The density of Sr2MgB2O6 (C2/m) should reach 4.01 g/cm³ within 0.01 g/cm³. The biaxial strain in the (010) plane is varied to find the point. Method: MACE-MPA-0, program: MACE. Calculations can be done for -1.5, -0.75, 0, +0.75 and +1.5 % and for no other settings.

The first run is at 0 %. It gives 4.06 g/cm³. Current value: too high. Since stretching a crystal usually lowers its density, the search moves toward +1.5 %. The run at +1.5 % gives 3.97 g/cm³. The last two points on a straight line give about +0.83 % for the target. The run goes to +0.75 %, the nearest option, and gives 4.02 g/cm³. This is close enough. The search is complete after three runs.